Runs with MACE-MPA-0+D3(BJ) in MACE determine at which share of Te replaced by As the lattice parameter b of Ga3Te2Se (Cm) comes to 3.975 Å, within 0.001 Å. The settings open to calculation are 0, 8.33, 12.5 and 25 %, and no others.

The search starts at 0 %, with a result of 3.981 Å.
Run one, at the limit of the range, gave too high a value, which leaves the settings on one side. Of these, 12.5 % is next and yields 3.971 Å.
A straight line through the last two runs reaches the target at about 7.5 %. The nearest available setting, 8.33 %, gives 3.975 Å.
That is close enough to the target, so the search stops here.